Finding the share of Te replaced by S that gives Sb2Te3 (single layer) the wanted ionisation energy

We want to find the share of Te replaced by S at which Sb2Te3 (single layer) has an ionisation energy of 5.04 eV, give or take 0.01 eV. To find it, we run LDA in VASP. Runs exist for 0, 33.3, 50 and 100 %. Those are the only settings we can pick from.

The first run, at 100 %, gives 5.50 eV. So the opening run was at the edge of the range, and it gave too high a value. There is no room to go further out, which means every remaining candidate is on one side. We take 33.3 % next and get 5.06 eV. That went the right way without reaching the target. Going further, to 0 %, gives 5.00 eV. The search stops with no setting found. The two neighbours 0 % and 33.3 % bracket the target, 5.04 eV, but both results are outside the tolerance. We report 33.3 % as the closest, at 5.06 eV, and note that a straight line between the two results reaches the target at about 22 %.